Which pressure gives InAlN2 (P3m1) the wanted lattice parameter a?

The aim is a lattice parameter a of 3.3147 Å for InAlN2 (P3m1), within 0.0020 Å, by changing the pressure. Each setting was calculated with PBE, using VASP. Keep in mind that we can only run the calculations at 0, 1.5, 3, 4.5 and 6 GPa, so the answer has to be one of those settings.

The first run, at 0 GPa, gives 3.3364 Å. The current result is too high, and pressure usually shortens the lattice parameters. Putting those two together, the next setting to try was 3 GPa. It gave 3.3136 Å. This is close enough to the target of 3.3147 Å, and the search ends after two runs. By interpolation between the runs, the setting for exactly 3.3147 Å is about 2.86 GPa.